Sought: a crystal among 10 crystals that contain oxygen with a longitudinal speed of sound of 4.787 km/s, to within 0.100 km/s. Calculations use MACE-MPA-0 in MACE 0.3.16, one candidate after another.

Each candidate's volume per atom is known from earlier calculations and appears in the following table.

```
candidate,structure,volume per atom (Å³)
MgSiO3,R32,8.928
Si2GeSnO8,P1,17.698
Sr3Ti2RuO9,P-3m1,12.399
SnO2,P4_2/mnm,12.534
ZrGeO4,Pc,11.044
Y2ScAlO6,Cm,14.184
BaSr2Ti2SnO9,P3m1,13.005
Zr2TiNbO8,Pmmm,12.440
ScTaGe2O8,I-4,10.340
K8TiPbO8,P1,20.750
```

Earlier results for crystals that contain oxygen link volume per atom and longitudinal speed of sound: where the volume per atom is larger, the longitudinal speed of sound is mostly lower. This rule guides the search. Calculated first, MgSiO3 gives a longitudinal speed of sound of 9.836 km/s. That lies above the target. Choosing a larger volume per atom leads to K8TiPbO8, at 20.750 Å³, which gives 4.130 km/s. The result is too low. Next is Si2GeSnO8, whose volume per atom is smaller at 17.698 Å³, and it gives 4.801 km/s. It is therefore the crystal that was sought, and no further candidates need checking.